# Matching a target Young's modulus within a set of crystals of four elements

This section searches 8 crystals of four elements for a Young's modulus of 145.7 GPa within 9.0 GPa. Each candidate is calculated in turn with PET-OMAD-S in UPET 0.3.1. Previous calculations already determine the formation energy for every candidate, which the table summarises.

| candidate | structure | formation energy (eV/atom) |
|---|---|---|
| TiWSeS | P3m1 | -0.6579 |
| HfPdWSi | Pmmm | -0.3573 |
| TaWMoN3 | P-6m2 | -0.7343 |
| Sc2AlInN4 | P2/m | -1.2469 |
| AlIn4BP6 | P3m1 | -0.0694 |
| Zr6PC2N | R3 | -1.0375 |
| GaIn4SbAs4 | R3m | -0.1849 |
| Zn3Hg3Se5S | P3m1 | -0.4155 |

For crystals of four elements, earlier results link a higher formation energy to a mostly lower Young's modulus, and the search relies on this link.

Our first calculation, for TiWSeS, gives a Young's modulus of 254.6 GPa. To bring the result down, we take a crystal with a higher formation energy, namely GaIn4SbAs4 at -0.1849 eV/atom. Its result is 67.1 GPa. From a linear estimate through the last two results, the target lies at a formation energy of about -0.3832 eV/atom. The closest remaining crystal, HfPdWSi (-0.3573 eV/atom), gives 212.8 GPa. After three runs, the search ends without a match. The results so far and the rule that guides the search place the wanted crystal at a formation energy between -0.3573 eV/atom and -0.1849 eV/atom, yet none of the untried candidates falls in this range. The closest result is that of HfPdWSi, at 212.8 GPa.